**Selecting among films that contain gallium by ionisation energy**

The task is to find, among 10 films that contain gallium, a crystal whose ionisation energy is 5.84 eV within 0.05 eV. Each candidate is calculated in turn with PBE0@PBE, using GPAW 26.7.0. The geometries are those obtained by relaxing each crystal with PBEsol.

Table: band gap for each candidate, taken from earlier calculations.

```
candidate        crystal structure                    film  band gap (eV)
Ga5SbAs4(100)                 Imm2                   4.1 Å           2.71
GaP(110)                         –  10 Å, P at the surface           2.22
GaAgSe2(110)                 I-42d                   4.2 Å           3.92
AlGa2As3(010)                 Imm2                  12.1 Å           2.19
GaN(110)               zinc blende                   6.4 Å           3.53
AlGaInN3(001)                 P2_1                   9.8 Å           3.48
Ga5SbAs2P2(010)                 Cm                   6.0 Å           1.47
GaAl3N4(100)                Pmn2_1                   4.7 Å           3.80
GaInN2(010)                     Cm                   8.4 Å           2.41
GaAs(10-10)               wurtzite                  13.8 Å           2.12
```

The choice of candidate rests on a trend from earlier results for films that contain gallium. Those with a larger band gap mostly show a higher ionisation energy.

For the first candidate, GaAs(10-10), the result is 5.57 eV.

This is too low, so the next candidate has a larger band gap: GaInN2(010), at 2.41 eV. It gives 6.57 eV.

From a straight line through the two latest results, the target lies at a band gap of roughly 2.20 eV. We take AlGa2As3(010), with 2.19 eV, and obtain 5.83 eV.

That meets the tolerance. The search ends here after three runs.